Dependence of the density of NbAsO4 (Pmn2_1) on strain along [001] under uniaxial stress

The target is a density of 4.317 g/cm³ for NbAsO4 (Pmn2_1), to within 0.007 g/cm³. The setting varied is strain along [001] under uniaxial stress, and each run uses PBE+D3(BJ) in VASP 6.6.1. Calculations are available only at the following settings: -1.2, 0, +1.2 and +2.4 %.

Starting at +1.2 % yields 4.275 g/cm³. The value so far is too low. Since stretching a crystal usually lowers its density, the next setting is -1.2 %, on the side this points to. It gives 4.368 g/cm³. On a straight line through the previous two results the target falls at about +0.1 %. Running at 0 %, the nearest setting, gives 4.322 g/cm³. With that, the result lies within the tolerance, and the search stops after three runs.